Using PBEsol in SIESTA, we determine the strain along [0001] under uniaxial stress at which LuAuGe (P6_3mc) attains a uniaxial stress of −1.35 GPa, to within 0.10 GPa. We compute this quantity only at -1, -0.5, +0.5 and +1 %.

At +1 %, the calculation yields 1.40 GPa. With the current value too high, we turn to +0.5 %, because more stretching needs more tensile stress. This run yields 0.77 GPa. The straight line through the two most recent points crosses the target at roughly −1.18 %. Running at −1 %, as close as the settings allow, gives −1.33 GPa. The result meets the tolerance, and no further runs are needed.

The complete set of runs, in the order we ran them, is as follows.

```
strain (%)  uniaxial stress (GPa)
1                            1.40
0.5                          0.77
−1                          −1.33
```